The aim is to find the biaxial strain in the (001) plane at which the in-plane stress of Co9S8 (Fm-3m) reaches 5.0 GPa, within 0.5 GPa. This is determined from PET-OMAD-S calculations in UPET 0.3.1. Only the following settings can be computed: -2, -1, +1 and +2 %.

The first run, at +1 %, gives 2.6 GPa.
The value so far is too low. Since more stretching needs more tensile stress, the next setting is +2 %, which gives 5.0 GPa.
The result lies close enough to the target of 5.0 GPa, so no further run is needed.